Selection of a crystal by ionisation energy from films with (110) faces that contain selenium

This search runs through 10 films with (110) faces that contain selenium one at a time, calculating the ionisation energy with LDA in GPAW 26.7.0, until one gives 4.935 eV within 0.080 eV. The table lists the band gap of every candidate, taken from earlier calculations.

| candidate | crystal structure | film | band gap (eV) |
|---|---|---|---|
| Pb2SeS(110) | P4/mmm | 6.0 Å | 1.27 |
| K2Se3(110) | Cmc2_1 | 6.0 Å | 1.32 |
| ZnSe(110) | zinc blende | 5.9 Å | 1.80 |
| Sb4Te5Se(110) | C2/m | 7.1 Å | 0.39 |
| CdSe(110) | rock salt | 4.0 Å | 0.65 |
| Si4SeO7(110) | – | 12 Å, Se at the surface | 2.44 |
| SnPb2TeSe2(110) | I4/mmm | 9.2 Å | 0.20 |
| Cd2SeS(110) | P4/mmm | 5.5 Å | 0.53 |
| GaCuSe2(110) | I-42d | 7.8 Å | 1.10 |
| BeSe(110) | zinc blende | 3.6 Å | 3.27 |

Among films with (110) faces that contain selenium, a larger band gap has mostly gone with a higher ionisation energy in earlier results. The search uses this as a guide.

1. The calculation for GaCuSe2(110) comes first and yields 5.332 eV.
2. The value is too high. The candidate CdSe(110) has a smaller band gap, 0.65 eV, and its result is 5.268 eV.
3. Since the value is above the target, the search moves to a smaller band gap. Sb4Te5Se(110), at 0.39 eV, yields 4.894 eV.

The crystal meets the criterion, so no further candidate is needed. Total: three runs.